Among 15 crystals that contain nitrogen, the aim is to find a crystal with a density of 3.96 g/cm³, within 0.30 g/cm³. The calculations use revPBE in Quantum ESPRESSO 7.5 and treat one candidate at a time.

Each candidate's mean atomic mass is known beforehand and is shown in the following table.

```
candidate,mean atomic mass (u)
YAl2GaN4 (P-42m),33.58
MgSiN2 (I-42d),20.10
Al2GaN3 (P3m1),27.62
NbN (rock salt),53.46
WN2 (P6_3/mmc),70.62
InN (rock salt),64.41
Hf2TiC2N (P3m1),73.81
B2AsN (P-4m2),27.64
ScN (rock salt),29.48
Hf2NbC2N (P3m1),81.32
VN (rock salt),32.47
MoN2 (P6_3/mmc),41.32
ScAl2N3 (P3m1),23.49
NbWCN (P3m1),75.69
BN (wurtzite),12.41
```

Earlier results for crystals that contain nitrogen show that those with a higher mean atomic mass mostly have a higher density. This guides the choice of the next candidate.

The first candidate is NbN, and its density comes out as 8.16 g/cm³.

This is too high, so a crystal with a lower mean atomic mass is next: ScAl2N3, whose mean atomic mass is 23.49 u. It gives 3.23 g/cm³.

According to a straight line through the last two results, a mean atomic mass of about 27.93 u should meet the target. The closest of the remaining crystals is B2AsN, with 27.64 u, which gives 4.72 g/cm³.

The last two results, joined by a straight line, point to a mean atomic mass of about 25.52 u. Running Al2GaN3 (27.62 u), the nearest remaining, gives 4.11 g/cm³.

This is the crystal sought, since its result meets the target of 3.96 g/cm³.